# Control of the lattice parameter a of ZrHf3N4 (Pmmm) by way of the share of N replaced by C

The aim is to find the share of N replaced by C at which ZrHf3N4 (Pmmm) has a lattice parameter a of 3.2115 Å, to within 0.0020 Å. Each run uses r2SCAN in VASP 6.6.1. Calculations are available only at 0, 6.25, 12.5 and 25 %.

The first run, at 25 %, gives 3.2293 Å.

A value too high at the extreme setting leaves settings on one side only. Of these, 12.5 % comes next. Its result is 3.2110 Å. The result of 3.2110 Å at 12.5 % lies within the tolerance. The search ends after two runs.